## Finding the share of Si replaced by Ge that gives CaSi2 (R-3m) the wanted volume per atom

At which share of Si replaced by Ge does the volume per atom of CaSi2 (R-3m) reach 22.94 Å³, within 0.07 Å³? We answered this with calculations using r2SCAN in VASP. The available runs are restricted to 0, 37.5, 50, 87.5 and 100 %, and intermediate settings were not computed.

At 50 %, the starting point, the result is 23.14 Å³. The value is above the target, but a single run gives no direction, so we tried 87.5 % next and obtained 23.72 Å³. By a linear estimate from the last two results the target lies near 37 %, so the next run was at 37.5 %, the closest available, giving 22.96 Å³. The target, 22.94 Å³, is thus reached within the tolerance after three runs, and the search ends.